## Finding a target Debye temperature among crystals that contain tantalum

Among 13 crystals that contain tantalum, one with a Debye temperature of 546 K, within 10 K, was sought. Each candidate was calculated in turn with PET-OMat-S in UPET. The mean atomic mass was available for all candidates before the search and is shown in the following table.

```
candidate  structure  mean atomic mass (u)
Hf2TaW2C5       C2/m                    97
TaSbO5            Pm                    55
TaNbTe8         P422                   129
HfTaNb2N4       P4mm                    75
TaNb3P4         C2/m                    73
Ta3NbC4       P4/mmm                    85
TaNb3B4        Pm-3m                    63
Ta3W4Mo           Pm                   172
TiTaRu2      Heusler                   108
TaNbRu2         P2/m                   119
Ta2WCN2        P-6m2                    98
Ta3Nb4W         Pmmm                   137
HfTaWC3         I4mm                    97
```

Candidates were chosen using a trend seen in earlier results for crystals that contain tantalum, where a higher mean atomic mass mostly came with a lower Debye temperature. The search began with Hf2TaW2C5, whose Debye temperature came out as 516 K. Since the value was too low, Ta3NbC4 was calculated next, as its mean atomic mass of 85 u was lower. The result was 550 K. This crystal satisfied the target within the tolerance, and no further candidates were checked.